### The biaxial strain in the (10-10) plane that gives Si3Ge3N8 (R3) a chosen volume per atom

The question here is at which biaxial strain in the (10-10) plane the volume per atom of Si3Ge3N8 (R3) reaches 10.699 Å³, within 0.020 Å³. It is answered with PBEsol calculations in VASP 6.6.1. For this question the available runs cover -1, 0, +1 and +2 % only.

At 0 %, the starting point, the calculation yields 10.427 Å³. So far the result is too low. It is known that stretching a crystal usually gives it more volume, so +1 % is the natural next step, and it gives 10.563 Å³. By a linear estimate from the last two runs, the target should lie near +2.0 %. Using the closest available setting, +2 %, gives 10.700 Å³. This result lies within the tolerance, and the search ends.